The question is what biaxial strain in the (010) plane brings the minimum optical phonon frequency of NbWCN (Pmm2) to 216.7 cm⁻¹, give or take 0.6 cm⁻¹. It is settled by r2SCAN calculations in the unnamed code. No setting other than -4.5, -3, -1.5 and 0 % can be run.

The search begins at -1.5 %, which gives 209.4 cm⁻¹.

Too low. The direction is not yet known, so a second run is made at 0 %. It gives 204.1 cm⁻¹.

The last two runs, joined by a straight line, point to about -3.6 %. The run is made at -3 %, the nearest setting, and gives 213.2 cm⁻¹.

A straight line through the last two runs reaches the target at about -4.2 %. The nearest available setting, -4.5 %, gives 216.9 cm⁻¹.

That is within the tolerance, so the search ends here.